Among 12 crystals that contain zinc, which one has a minimum direct gap of 2.3 eV to within 0.1 eV? I find out by calculating candidates one by one with mBJ, in VASP. The structures used here had been relaxed beforehand with LDA, not with the method of the calculations themselves.

The mean atomic mass of each candidate is already known and is listed below.

```
candidate,structure,mean atomic mass (u)
Zn5Se2S3,R3m,58.10
Mg7ZnO8,Cmmm,22.72
ZnCdSe2,P-4m2,83.93
Zn4CdSe5,I-4m2,76.88
Zn2GeSnO6,R3,41.81
Cs2Zn3SeN2,P6/mmm,71.12
ZnCd3S4,P3m1,66.36
MgZn2S3,P3m1,41.87
Mg2Zn3O5,Cm,32.47
MgZn4S5,R3m,44.61
ZnGeN2,R3m,41.51
Zn2Al3GaO8,Cm,29.24
```

Among crystals that contain zinc, a higher mean atomic mass has mostly gone with a smaller minimum direct gap in earlier results. I let this guide which candidate to try.

Beginning with MgZn2S3, I get 4.1 eV. To bring the value down I take ZnCd3S4, whose mean atomic mass of 66.36 u is higher. It yields 2.9 eV. The linear estimate through the last two points is a mean atomic mass of 78.61 u. The nearest candidate still open is Zn4CdSe5, with 76.88 u. The result is 2.7 eV. The value exceeds the target. Next comes ZnCdSe2, with a higher mean atomic mass of 83.93 u, and it gives 2.4 eV. This is the crystal I was looking for.